Among 9 crystals that contain titanium, the aim was to find one with a Young's modulus of 246.18 GPa, within 8.00 GPa. Each candidate was calculated separately with MACE-MPA-0 in MACE 0.3.16.

The table below lists the volume per atom of each candidate, taken from earlier calculations.

```
candidate  structure  volume per atom (Å³)
ZrHfTi4N6         Cm                 10.48
Ti2N          rutile                 12.31
Sr2ZrTiO6       Amm2                 13.59
Ti4CN3          Pmmm                  9.64
ScTi3O4         Cmmm                 10.33
ZrTiSe3S        Amm2                 24.11
TiNbRu2      Heusler                 15.28
Ti2CuPt         P4mm                 15.10
TiIr2W        P4/mmm                 14.88
```

Earlier results showed a trend for crystals that contain titanium: those with a larger volume per atom mostly had a lower Young's modulus. This guided which candidate was tried.

1. The search began with Sr2ZrTiO6. Its Young's modulus came out as 124.23 GPa.
2. To bring the value up, a candidate with a smaller volume per atom was needed. The choice was Ti4CN3, at 9.64 Å³, and its result was 469.27 GPa.
3. A linear estimate based on the last two results gave a volume per atom of about 12.19 Å³. The closest remaining candidate, Ti2N at 12.31 Å³, gave 288.58 GPa.

The search was stopped because no untried candidate had a volume per atom between 12.31 Å³ and 13.59 Å³, which was the range where the results and the search rule placed the wanted crystal. The nearest value found was 288.58 GPa, for Ti2N.